Screening crystals of three elements for a specified volume per atom

Among 14 crystals of three elements, one with a volume per atom of 13.254 Å³, within 0.800 Å³, was to be found. Candidates were calculated one at a time with MACE-MPA-0 in MACE. The candidates are listed below together with their mean atomic mass, known from before.

```
candidate  structure  mean atomic mass (u)
InAgAu2        F-43m                 154.2
CaLiZn2        F-43m                  44.4
TaNbP2            Pc                  84.0
NbMnSi         P-62m                  58.6
FeCoSi4       P4/mmm                  37.9
Pb5Se3S2      I4/mmm                 133.7
Si5SnC6           R3                  27.6
GaIn3As4          Cm                  89.2
ScNi2Sn      Heusler                  70.3
TaNb7P8         Fmm2                  67.4
NaAlGe        P4/nmm                  40.9
LiGa2Ru      Heusler                  61.9
HfV2H4        I4_1/a                  40.6
CeB5C           P4mm                  29.5
```

The candidates were chosen with the help of earlier results for crystals of three elements, in which a higher mean atomic mass mostly goes together with a larger volume per atom. For TaNb7P8, the first candidate, the volume per atom came out as 15.496 Å³. The result exceeded the target, and NbMnSi, whose mean atomic mass was 58.6 u, was chosen for its lower mean atomic mass. It gave 14.088 Å³. Too high a result was obtained, and the next candidate, CaLiZn2, was picked for its lower mean atomic mass of 44.4 u. Its result is 18.897 Å³. Against the rule of thumb, CaLiZn2 took the result further from the target. Evidently the mean atomic mass is not the only thing that matters, and the search went on. To bring the result down, CeB5C was taken next, as its mean atomic mass of 29.5 u is lower. It gave 9.515 Å³. A straight line through the last two results puts the target at a mean atomic mass of about 35.4 u. Of the candidates left, FeCoSi4 comes nearest (37.9 u), and it gave 12.987 Å³. This lies within the tolerance, and the search was stopped after five runs, with this crystal as the result.